The target is a Fermi velocity of 5.152 ×10⁵ m/s for RuMo (WC type), within 0.010 ×10⁵ m/s, and the setting to find is the pressure. The runs used rev-vdW-DF2 in CP2K. Settings other than 0, 2.5, 5 and 7.5 GPa cannot be run.

At 5 GPa, the first run gives 5.133 ×10⁵ m/s. Too low. One point does not tell which way to move, so the next run is at 2.5 GPa and gives 5.083 ×10⁵ m/s. Wrong direction. The next run is at 7.5 GPa, on the opposite side, and gives 5.182 ×10⁵ m/s. The search ends without a setting inside the tolerance. 5 GPa and 7.5 GPa are neighbours, and 5.152 ×10⁵ m/s falls between their results, yet both miss it. 5 GPa comes closest with 5.133 ×10⁵ m/s. Interpolating linearly between the two gives about 6.0 GPa for 5.152 ×10⁵ m/s.

Below is each run mentioned so far, in the sequence in which it was carried out.

```
pressure (GPa)  mean Fermi velocity (×10⁵ m/s)
5                                        5.133
2.5                                      5.083
7.5                                      5.182
```